### GeO2 (rutile): in-plane stress against biaxial strain in the (001) plane

Which biaxial strain in the (001) plane brings the in-plane stress of GeO2 (rutile) to 2.10 GPa? We accept results within 0.50 GPa. Each run is done with LAMMPS at the rigid-ion Morse level. The list of possible settings is fixed: -1, -0.5, +0.5 and +1 %. Runs at other settings are not possible.

Run 1 is at -1 % and gives -5.30 GPa.

The last result is too low. The relevant physics is that more stretching needs more tensile stress. +0.5 % lies on the side this suggests. Its result is 2.43 GPa.

This matches 2.10 GPa within the tolerance. No further runs are needed.